Which of 12 crystals of space group I-4m2 that contain oxygen has an elastic constant C44 of 64.8 GPa, to within 2.0 GPa? Candidates are calculated one after another with MACE-MPA-0+D3(BJ) in MACE 0.3.16. Previous calculations give the following values of the mean nearest-neighbour distance for the candidates.

| candidate | mean nearest-neighbour distance (Å) |
|---|---|
| ZrHfGe2O8 | 1.82 |
| LaNbSi2O8 | 1.75 |
| ScNbSiGeO8 | 1.76 |
| LaTaSiGeO8 | 1.79 |
| ScTaSi2O8 | 1.71 |
| ZrHfTiSiO8 | 1.79 |
| ZrGeO4 | 1.94 |
| LuTaO4 | 2.01 |
| Mg2Zn3O5 | 1.98 |
| ScTaO4 | 2.00 |
| ZrHfSiGeO8 | 1.77 |
| YNbSi2O8 | 1.73 |

The search is guided by earlier results for crystals of space group I-4m2 that contain oxygen: in these, a larger mean nearest-neighbour distance is mostly accompanied by a lower elastic constant C44.

1. For the first candidate, ScTaO4, the calculation yields 38.4 GPa.
2. Too low. The search turns to ZrHfGe2O8, whose mean nearest-neighbour distance of 1.82 Å is smaller, and finds 79.2 GPa.
3. That is too high, so the next candidate has a larger mean nearest-neighbour distance: ZrGeO4, at 1.94 Å. It gives 45.3 GPa.

The search ends here without a match. Judging by the results obtained so far and by the rule that guided the search, the crystal sought should have a mean nearest-neighbour distance between 1.82 Å and 1.94 Å, yet none of the candidates not yet computed falls within that interval. The closest value found was that of ZrHfGe2O8, at 79.2 GPa.